Adjusting biaxial strain in the (0001) plane to reach a chosen maximum zone-centre phonon frequency without LO shift in GaInP2 (P3m1)

Here the biaxial strain in the (0001) plane is varied until the calculated maximum zone-centre phonon frequency without LO shift of GaInP2 (P3m1) lies within 1.00 cm⁻¹ of 388.92 cm⁻¹. All runs use PBEsol in the unnamed plane-wave code. No runs can be made between the listed settings, which are -4.5, -3, -1.5 and 0 %.

Starting at -3 %, the workflow obtains 380.03 cm⁻¹.

Because the result is too low and one run cannot tell which way to go, -4.5 % is tried as a second setting, giving 388.69 cm⁻¹. Since the result falls inside the tolerance, the search is complete after two runs.